### Biaxial strain in the (0001) plane as a control parameter for the density of AuPd (R-3m)

The density of AuPd (R-3m) was calculated with VASP 6.6.1 at the PBEsol level for several values of the biaxial strain in the (0001) plane, until a value of 16.094 g/cm³ was reached within 0.010 g/cm³. No runs are possible at settings other than -0.5, 0, +0.5 and +1 %.

A first run at 0 % gave 16.017 g/cm³. The value obtained so far was too low. Since stretching a crystal usually lowers its density, the search moved to −0.5 %, which gave 16.097 g/cm³. Agreement within the tolerance was thereby reached after two runs, and the search was ended. Exactly 16.094 g/cm³ would be reached at approximately −0.481 %, as estimated by interpolation between the runs.